The task is to find the thickness of a film with (10-10) faces at which the electron affinity of ZnSe (wurtzite) reaches 4.108 eV, within 0.030 eV. We answer this with LDA calculations in VASP. The relaxation of the structures was carried out with PBEsol, before the calculations reported here. Calculations are available only at the following settings: 3.5, 6.9, 10.4 and 13.8 Å.

The search begins with a run at 3.5 Å, which gives 3.729 eV.

With the first result too low and the first setting already at the edge of the range, there is only one direction left to search. Running 6.9 Å next gives 4.107 eV.

That is close enough to 4.108 eV to fall within the tolerance, and the search stops after two runs.